Calculations with PBE in GPAW 26.7.0 were used to establish the pressure at which ScTaO4 (P-4m2) attained a minimum direct gap of 3.02 eV, with a tolerance of 0.01 eV. Before the properties were calculated, each structure had been relaxed at the PBEsol level. The grid of settings comprised 0, 2.5, 5, 7.5 and 10 GPa only.

The initial setting was 10 GPa, giving 3.06 eV. The starting run was made at the end of the available range, and its value was too high. Only settings on one side were left, and 7.5 GPa was tried next. It gave 3.04 eV. A linear estimate from the last two runs placed the target near 5.0 GPa, so the next run was made at 5 GPa, the closest available setting. It gave 3.02 eV. This lay close enough to the target of 3.02 eV, and the search stopped after three runs.

All runs described above are listed in the table below in the order in which they were performed.

```
pressure (GPa)	minimum direct gap (eV)
10	3.06
7.5	3.04
5	3.02
```